Finding the pressure that sets the lattice parameter c of Li4MgZnSiGeO8 (Pm)

At what pressure does the lattice parameter c of Li4MgZnSiGeO8 (Pm) reach 5.4183 Å, to within 0.0070 Å? We answer this with calculations using PET-OMat-S in UPET 0.3.1. The settings at which a run can be made are 0, 1.5, 3, 4.5 and 6 GPa, and none besides.

At 4.5 GPa the calculation gives 5.3861 Å. It is known that pressure usually shortens the lattice parameters. With the present result too low, that points us towards 3 GPa, and the calculation there gives 5.4199 Å. With 5.4199 Å at 3 GPa, the target of 5.4183 Å is met. In total two runs were needed.